Our target is a minimum direct gap of 1.6 eV, with a tolerance of 0.1 eV, somewhere among 12 crystals that contain gallium. We calculate the candidates one by one with r2SCAN in the unnamed plane-wave code. For each candidate, the formation energy is already available from earlier calculations. The values are as follows.

| candidate | structure | formation energy (eV/atom) |
|---|---|---|
| AlGa3AsP3 | Cm | -0.56 |
| Ga2BP3 | Cmc2_1 | -0.41 |
| Li3AlGa2Se3S3 | Cm | -1.06 |
| AlGa7N8 | Cm | -0.77 |
| AlGa2InAs4 | R3m | -0.46 |
| ZnAlGaO4 | Imma | -2.45 |
| Na2AlGaS4 | I-4 | -1.30 |
| Ga2B3As5 | R3m | -0.03 |
| AlGa2As2P | P3m1 | -0.54 |
| AlGa2InO6 | P-3m1 | -2.21 |
| GaIn3SbP3 | R3m | -0.30 |
| Al4GaAs5 | I-4 | -0.60 |

Among crystals that contain gallium, a higher formation energy has mostly gone with a smaller minimum direct gap in earlier results, and the search uses this to choose the next candidate.

We start with GaIn3SbP3, which gives 0.4 eV. The target lies above this result, so the search continues with Li3AlGa2Se3S3, which has a lower formation energy of -1.06 eV/atom. It yields 1.5 eV. Since this matches 1.6 eV within the tolerance, the search ends with this crystal.